The search here runs through 11 single layers, looking for an electron affinity of 4.271 eV within 0.060 eV. Each candidate is calculated in turn with PBEsol, using the unnamed code.

For every candidate, the band gap is known from previous calculations:

```
candidate     band gap (eV)
ZrHf2Se3S3            0.687
Bi4Sb2Te3S6           0.663
Sn2BrN                0.442
PbSb2Te4              0.746
Hf4TeSe3S4            0.305
PbCl2                 2.944
MgCdCl4               4.247
ZrHf2S6               1.066
Pb3Bi5SbTe12          0.940
MgCdBr4               3.453
MgCdI4                2.311
```

Guided by earlier results for single layers, the search relies on the finding that those with a larger band gap mostly show a smaller electron affinity.

The first candidate is ZrHf2S6, and its electron affinity comes out as 5.257 eV. Too high, then. Next is PbCl2, whose band gap of 2.944 eV is larger, and it yields 4.283 eV. This is the crystal the search was looking for, found after two runs.